# Selecting among crystals of space group Pmm2 that contain selenium by lattice parameter a

The aim is to find which of 9 crystals of space group Pmm2 that contain selenium has a lattice parameter a of 4.5239 Å, to within 0.0400 Å. The lattice parameter a is calculated with SevenNet-l3i5 in SevenNet 0.13.0, one candidate at a time. The search is guided by the mean atomic mass, known for all candidates and given below.

\begin{tabular}{lr}
\hline
candidate & mean atomic mass (u) \\
\hline
Zn2Cd2TeSe3 & 90.01 \\
HfNb3Se5O3 & 75.01 \\
Pb8Te3Se3S2 & 146.34 \\
ZnCdTeSe & 96.09 \\
MgHgTeSe & 107.87 \\
CsGaSeO & 74.40 \\
Cd4Te3Se & 113.93 \\
Na2Mg2SiSe & 33.61 \\
ZnCdSeS & 72.21 \\
\hline
\end{tabular}

Previous work on crystals of space group Pmm2 that contain selenium shows that a higher mean atomic mass usually goes with a larger lattice parameter a. Within crystals of space group Pmm2 that contain selenium, this serves as a guide when choosing which candidate to calculate.

1. Beginning with ZnCdSeS, the result is 4.0626 Å.
2. Since the result falls short of the target, ZnCdTeSe is chosen next for its higher mean atomic mass of 96.09 u. Its value is 4.3239 Å.
3. On a straight line through the two latest results, the target corresponds to a mean atomic mass of about 114.37 u. Among the remaining candidates Cd4Te3Se is nearest, with 113.93 u. Its value is 4.6138 Å.
4. A linear estimate from the last two results places the target at a mean atomic mass of about 108.40 u. The nearest remaining candidate is MgHgTeSe, at 107.87 u, which yields 4.5189 Å.

The search therefore ends here, after four runs, with this crystal as the answer.